Using the unnamed code with PBEsol, we calculate the elastic constant C11 of 16 crystals that contain calcium one at a time until one comes within 10.00 GPa of 296.15 GPa. For reference, the following table lists the mean nearest-neighbour distance of each candidate, taken from earlier calculations.

```
candidate,mean nearest-neighbour distance (Å)
CaCoNiGe2 (I-4m2),2.48
CaLa (CsCl type),3.65
SrCa2As2 (P-3m1),2.97
CaPd5Se (P4/mmm),2.61
Ca5Br8Cl2 (P4/n),2.89
CaMgBiF (P4/nmm),2.66
BaCaHf2O6 (P4/mmm),2.23
CaPd (CsCl type),3.00
CaWS4 (I4_1/a),2.32
Ca2AlAgTe4 (I-42m),2.75
SrCaO2 (P4/mmm),2.48
Ca2Ge (antifluorite),3.08
CaGeO3 (cubic perovskite),2.02
BaCaTi2O6 (Fm-3m),2.12
BaCaAlRuO6 (F-43m),2.08
CaRh2O6 (P-31m),1.98
```

Earlier work on crystals that contain calcium suggests a helpful rule for them: where the mean nearest-neighbour distance is larger, the elastic constant C11 is mostly lower. This guides the choice.

We begin with CaPd5Se, whose elastic constant C11 comes out as 177.81 GPa. Since the result is below the target, the next candidate should have a smaller mean nearest-neighbour distance. We pick BaCaAlRuO6 (2.08 Å), which gives 292.15 GPa. So this crystal is the one sought, found in two runs.